# Screening crystals that contain iron for a target transverse speed of sound

The question is which of 11 crystals that contain iron reaches a transverse speed of sound of 2.9 km/s, within 0.1 km/s. We answer it by calculating one candidate after the other with EAM in LAMMPS. We start from the mean atomic mass of the candidates, known in advance and given in the following table.

\begin{tabular}{lrr}
\hline
candidate & structure & mean atomic mass (u) \\
\hline
Fe5Co6Pt & Pmmm & 69.0 \\
Fe3Ni5Pt4 & Pmmm & 103.4 \\
FeCoNiCu & Pmm2 & 59.3 \\
FeNi3Pd2 & P4mm & 74.1 \\
Fe2Co2Ni3Pt & Pmm2 & 75.1 \\
Fe2CoNi & Imm2 & 57.3 \\
FeCoNi2 & P-3m1 & 58.0 \\
FeCoPdPt & Pmmm & 104.1 \\
FeCoNi & Amm2 & 57.8 \\
Fe7Ni & C2/m & 56.2 \\
FeMo2 & P-3m1 & 82.6 \\
\hline
\end{tabular}

Earlier results for crystals that contain iron show that those with a higher mean atomic mass mostly have a lower transverse speed of sound. We use this to guide the choice. Starting with Fe2Co2Ni3Pt, we obtain 2.3 km/s. The value lies below the target. Moving to a lower mean atomic mass, we calculate Fe2CoNi, whose mean atomic mass is 57.3 u, and get 2.3 km/s. This is too low, so we turn to a crystal with a lower mean atomic mass: Fe7Ni, whose mean atomic mass is 56.2 u. It gives 3.1 km/s. The search stops here without finding the crystal. The rule we followed, together with what we have computed, points to a mean atomic mass between 56.2 u and 57.3 u, but no candidate left to try has a value there. Of the crystals examined, Fe7Ni came nearest, with 3.1 km/s.